# Setting thickness of a film with (100) faces so that GaAlN2 (Pmn2_1) has the wanted electron affinity

Question: at which thickness of a film with (100) faces does the electron affinity of GaAlN2 (Pmn2_1) reach 3.614 eV, within 0.020 eV? Answered with PBEsol calculations in Quantum ESPRESSO. Calculations can be done at 4.7, 6.3, 7.9 and 9.4 Å only.

Starting at 7.9 Å, the result is 3.564 eV. This is too low, but one point gives no direction. Trying 4.7 Å, which gives 3.868 eV. The target lies between the results at 4.7 Å and 7.9 Å, so the next run is at 6.3 Å: 3.606 eV. That is near enough to 3.614 eV, so the search ends after three runs.